We look for the biaxial strain in the (001) plane that brings the mean nearest-neighbour distance of C (diamond) to 1.555 Å, allowing a tolerance of 0.001 Å. The calculations use PET-OMat-S in UPET. Since calculations could be done at -1.6, -0.8, 0, +0.8 and +1.6 % only, the question must be answered among these values.

Starting at +1.6 %, we find 1.562 Å. With the value too high, the relevant fact is that stretching a crystal usually moves its atoms apart. Accordingly the next run uses +0.8 %, giving 1.555 Å. We have thus reached 1.555 Å within the tolerance, and the search finishes here.